**A wanted minimum direct gap and where to find it among crystals that contain sulfur**

Our task is to find, among 10 crystals that contain sulfur, a crystal with a minimum direct gap of 5.613 eV, within 0.100 eV. Each candidate is calculated in turn with PBE+U, using Elk. The crystal structures used here had been relaxed beforehand with PBE.

For each candidate the mean atomic mass is already known, as the following table shows.

| candidate | mean atomic mass (u) |
|---|---|
| Cd2SeS (P-4m2) | 84.0 |
| Zn3CdSe2S2 (Cmm2) | 66.3 |
| ZnS (wurtzite) | 48.7 |
| ZnHgS2 (P3m1) | 82.5 |
| ZnCdSeS (P3m1) | 72.2 |
| Zn2SeS (P-4m2) | 60.4 |
| CdS (zinc blende) | 72.2 |
| ZnS (zinc blende) | 48.7 |
| BeS (zinc blende) | 20.5 |
| MgS (zinc blende) | 28.2 |

For crystals that contain sulfur, earlier results suggest that the mean atomic mass and the minimum direct gap tend to move in opposite directions: a higher mean atomic mass mostly comes with a smaller minimum direct gap. This helps us choose among the candidates.

We start with CdS, whose minimum direct gap comes out as 1.036 eV. To raise the result, a candidate with a lower mean atomic mass is selected: BeS (20.5 u), giving 5.606 eV. The result lies close enough to the target of 5.613 eV, and this crystal is therefore the one sought.